Which of 13 films that contain boron has a minimum direct gap of 0.646 eV, within 0.050 eV? The candidates were calculated one at a time with LDA in VASP 6.6.1 to answer this. The following table gathers the mean nearest-neighbour distance of the candidates, taken from earlier calculations.

```
candidate       crystal structure                   film  mean nearest-neighbour distance (Å)
BP(110)               zinc blende                  9.5 Å                                1.914
BN(11-20)                wurtzite                  3.8 Å                                1.448
B3SbAs2(100)                 Imm2                  6.9 Å                                2.050
GaBP2(11-20)                  R3m                  5.2 Å                                1.994
LiBSe2(11-20)                P3m1                  5.3 Å                                2.065
B3PN2(100)                   Imm2                  8.3 Å                                1.589
Ga3B2N5(110)                    –  8 Å, B at the surface                                1.699
Al3BAs4(11-20)                R3m                  7.7 Å                                2.277
B3SbAsP(11-20)               P3m1                  6.8 Å                                1.997
GaB2AsN2(010)                  Cm                  7.5 Å                                1.668
B2PN(11-20)                   R3m                  5.8 Å                                1.563
InBAs2(11-20)                 R3m                  7.5 Å                                2.176
InBP2(11-20)                  R3m                  3.6 Å                                2.022
```

The choice of candidates was guided by a trend seen earlier for films that contain boron: where the mean nearest-neighbour distance is larger, the minimum direct gap is mostly smaller. B2PN(11-20) is taken first, and its minimum direct gap comes to 1.061 eV. The value is too high, which points to a crystal with a larger mean nearest-neighbour distance, and Ga3B2N5(110), whose mean nearest-neighbour distance is 1.699 Å, yields 1.648 eV. With Ga3B2N5(110), the value moves away from the target rather than toward it, so the mean nearest-neighbour distance cannot be the whole story. The search therefore continues. To bring the value down, the search moves to a larger mean nearest-neighbour distance and takes InBAs2(11-20) (2.176 Å), which gives 0.616 eV. The value is close enough to 0.646 eV to identify this crystal as the one sought, after three runs.